**Search for the biaxial strain in the (001) plane that gives Si3Ge3N8 (Pm) the wanted band gap**

The aim is to find the biaxial strain in the (001) plane at which Si3Ge3N8 (Pm) has a band gap of 3.31 eV (within 0.01 eV), using PBEsol calculations carried out with the unnamed plane-wave code. Runs are restricted to -2.25, -1.5, -0.75 and 0 %.

A value of 3.23 eV is obtained in the first run, at 0 %.

Here the opening run sat at a limit of the range and came out too low. The search therefore turns to the remaining side, where -0.75 % gives 3.31 eV.

That is close enough to 3.31 eV, and the search concludes after two runs.